**Finding a target minimum direct gap among crystals of three elements**

Goal: which of 11 crystals of three elements has a minimum direct gap of 3.1 eV, within 0.2 eV? Minimum direct gap calculated one candidate at a time, with G0W0@PBEsol in VASP. Note on geometry. Relaxed earlier with PBEsol, a different method. Known mean atomic mass for each candidate:

```
candidate         structure  mean atomic mass (u)
CsMgF3     cubic perovskite                 42.84
NaRhO2                 R-3m                 39.47
LiScS2                 R-3m                 29.00
CaZrO3     cubic perovskite                 35.86
AlB3As4               P-43m                 44.89
ZrSiO4                F-43m                 30.55
ScAgO2             P6_3/mmc                 46.21
HfSn3O8               I-42m                 55.22
Ga3SbP2               I-4m2                 65.48
Na2Be3S4              P-6m2                 22.36
BaLiH3     cubic perovskite                 29.46
```

For crystals of three elements, a higher mean atomic mass mostly goes with a smaller minimum direct gap. That is from earlier results. We use it to pick the next candidate.

1. Started with ScAgO2. Got 4.0 eV.
2. Too high. Next comes HfSn3O8, whose mean atomic mass is higher at 55.22 u. Its result is 3.2 eV.

This is the crystal we were looking for. The search ends.